Among 13 crystals of four elements, the task is to identify a crystal whose volume per atom equals 30.1 Å³ within 0.7 Å³. Each candidate in turn is calculated with PBE in VASP 6.6.1.

The following table gives the mean atomic mass of each candidate, which is known beforehand.

| candidate | structure | mean atomic mass (u) |
|---|---|---|
| HfTaNb2Si4 | Pmm2 | 82.20 |
| Y2Sc3Al2N7 | Imm2 | 33.19 |
| K2La2Sb2O | Imm2 | 87.93 |
| BaZr2SnO6 | Cmcm | 53.45 |
| K2CuBr2Cl | P3m1 | 56.17 |
| LiAgIBr | R3m | 80.40 |
| Al2GaIn9As12 | Cm | 85.67 |
| MgHfTa2O8 | C2 | 57.72 |
| YSc4B2N7 | Cm | 27.74 |
| Ge3SnBi4O14 | R-3m | 63.48 |
| AlGa3Sb2P2 | Fmm2 | 67.70 |
| GaInTeS | C2 | 86.05 |
| NiPt7Si7Ge | Pm | 105.84 |

Earlier results for crystals of four elements indicate that a higher mean atomic mass mostly goes together with a larger volume per atom. The choice of candidates was based on this.

The search begins with Al2GaIn9As12, for which the calculation gives 28.1 Å³. Since the result lies below the target, the next candidate should have a higher mean atomic mass. This is K2La2Sb2O, with 87.93 u, and its calculation gives 31.0 Å³. As this is above the target, the next candidate is GaInTeS, whose mean atomic mass of 86.05 u is lower. Its calculation yields 29.8 Å³. With this result the search is complete: this crystal is the one that was looked for, and it took three runs to find it.